## Which pressure brings the lattice parameter c of HfTiN2 (P4/mmm) to a set value?

The task is to find the pressure at which HfTiN2 (P4/mmm) has a lattice parameter c of 4.395 Å, within 0.002 Å. Calculations with PBE in Quantum ESPRESSO provide the answer. For this task, you pick your runs from 0, 2, 4 and 6 GPa and from nothing else.

Run one uses 6 GPa and returns 4.378 Å. So far the result is too low. We know that pressure usually shortens the lattice parameters. This tells us which side to search, and the next run uses 4 GPa, which gives 4.388 Å. The last two runs, joined by a straight line, suggest about 2.6 GPa. The closest available choice is 2 GPa, and it yields 4.399 Å. The target of 4.395 Å lies between the results for 2 GPa and 4 GPa, which are neighbours among the available settings. Neither result falls within the tolerance, so the search ends without a match. The closest is 2 GPa with 4.399 Å, and linear interpolation puts the target at about 2.7 GPa.

For reference, the table below repeats each run from this section in the order in which it was performed.

| pressure (GPa) | c (Å) |
|---|---|
| 6 | 4.378 |
| 4 | 4.388 |
| 2 | 4.399 |